The aim of this search is to find the strain along [001] under uniaxial stress at which the band gap of ZnCdSnO4 (Pmma) reaches 0.548 eV, within 0.007 eV. The question is answered with PBEsol calculations in GPAW. It should be kept in mind that the runs are restricted to the settings -3, -2, -1 and 0 %.

The initial run is made at -2 % and gives 0.597 eV. This is too high, and a single run does not show which way the setting should move, so a second run is made at 0 %. It gives 0.502 eV. Drawing a straight line through the last two runs places the target near -1.0 %. The closest setting that can be used is -1 %, and there the result is 0.551 eV. This result lies close enough to the target, so no further runs are needed.